## Finding the pressure at which GaAlP2 (P-4m2) reaches a target lattice parameter a

Calculations with r2SCAN in the unnamed plane-wave code are used to locate the pressure at which GaAlP2 (P-4m2) has a lattice parameter a of 3.848 Å, within 0.003 Å. Calculations are available only at 0, 1.5, 3 and 4.5 GPa.

The first run, at 0 GPa, gives 3.867 Å. It is known that pressure usually shortens the lattice parameters. Given a result that is too high, the search continued with 1.5 GPa, which gave 3.846 Å. The result is close enough to 3.848 Å to lie within the tolerance, so the search stops here.